Goal: find, among 9 crystals that contain fluorine, a crystal whose minimum direct gap is 2.5 eV within 0.1 eV. Calculations use HSE06@PBE in GPAW, one candidate at a time. Relaxation of the structures was done separately, with PBE, ahead of these runs. The mean atomic mass of each candidate is already known and is listed below.

```
candidate	structure	mean atomic mass (u)
CsLaNF	R3m	76.2
PClF4	P4/nmm	23.7
LaOF	R-3m	58.0
NaBiF4	R-3m	51.3
SnF2	fluorite	52.2
PH4F	P6_3mc	9.0
InF3	ReO3 type	43.0
NaHF2	R-3m	15.5
CaIF	P6_3/mmc	62.0
```

For crystals that contain fluorine, past results show a higher mean atomic mass usually together with a smaller minimum direct gap. Candidates are picked accordingly.

Starting with NaBiF4, the result is 6.0 eV.

With the value too high, CsLaNF comes next for its higher mean atomic mass of 76.2 u, and it gives 2.5 eV.

After two runs, CsLaNF hits the target of 2.5 eV with 2.5 eV.